Which of 8 crystals that contain lead has an effective hole mass of 0.419 mₑ, within 0.009 mₑ? To find out, the effective hole mass is calculated with LDA in VASP for one candidate at a time. These calculations start from structures relaxed with PBEsol, not with the method used for the properties themselves.

Earlier calculations provide the minimum direct gap of every candidate. These values are collected in the following table.

```json
[
  {"candidate": "CaPbS2", "structure": "R-3m", "minimum direct gap (eV)": 1.54},
  {"candidate": "ZrHfPb2O6", "structure": "P4mm", "minimum direct gap (eV)": 2.57},
  {"candidate": "HfTiPb2O6", "structure": "P4/mmm", "minimum direct gap (eV)": 1.56},
  {"candidate": "Mg2ZnPbTe4", "structure": "Cm", "minimum direct gap (eV)": 1.51},
  {"candidate": "HfSnPb2O6", "structure": "I4mm", "minimum direct gap (eV)": 2.64},
  {"candidate": "BaZr2PbO6", "structure": "Amm2", "minimum direct gap (eV)": 3.70},
  {"candidate": "HfSnPb2O6", "structure": "P4/m", "minimum direct gap (eV)": 2.27},
  {"candidate": "ZrTiPb2O6", "structure": "P4/mmm", "minimum direct gap (eV)": 1.56}
]
```

Among crystals that contain lead, a larger minimum direct gap mostly goes with a larger effective hole mass, as earlier results show. This tells us which candidates to try first. Our first calculation is for HfSnPb2O6 (I4mm), and the result is 0.660 mₑ. To bring the value down, the next candidate is HfSnPb2O6 (P4/m), with a smaller minimum direct gap, namely 2.27 eV. Its result is 0.522 mₑ. Since the value is too high, we choose ZrTiPb2O6, which has a smaller minimum direct gap of 1.56 eV. The calculation yields 0.425 mₑ. This crystal therefore meets the target of 0.419 mₑ within the tolerance, and the search ends after three runs.